**Finding the share of Sn replaced by Ge that gives YMn6Sn6 (P6/mmm) a chosen formation energy**

The share of Sn replaced by Ge is varied for YMn6Sn6 (P6/mmm). The aim is a formation energy of −0.1455 eV/atom, with a tolerance of 0.0020 eV/atom. VASP 6.6.1 computes each run with PBE. Only the following settings can be computed: 0, 16.7, 66.7, 83.3 and 100 %.

A run at 66.7 % comes first. It returns −0.2040 eV/atom. The value is too low. With one run, the direction is unclear. We add a run at 100 %, with result −0.3316 eV/atom. The value moved away from the target. So we switch sides and run at 16.7 %. The result is −0.1524 eV/atom. The last step went the right way but not far enough. So the next run is at 0 %, further on. It gives −0.1465 eV/atom. This is close enough. The search is complete after four runs.